## Finding the pressure at which CuAgCl2 (P3m1) reaches a target minimum direct gap

For CuAgCl2 (P3m1), where does the minimum direct gap hit 0.530 eV, to within 0.010 eV, as we vary the pressure? We find out with PBE in GPAW 26.7.0. What we have to work with is a fixed set of settings, namely 0, 2, 4 and 6 GPa.

First we try 2 GPa. That gives 0.366 eV. The value falls short, and with only one point we don't know which way to go. A second run at 4 GPa gives 0.435 eV.

From the last two runs, a straight line suggests about 6.8 GPa. So 6 GPa is next, being the nearest we have, and it comes out at 0.523 eV. This lands close enough to 0.530 eV, so we are done after three runs.

The following table lists each of these runs, from the first one to the last.

| pressure (GPa) | minimum direct gap (eV) |
|---|---|
| 2 | 0.366 |
| 4 | 0.435 |
| 6 | 0.523 |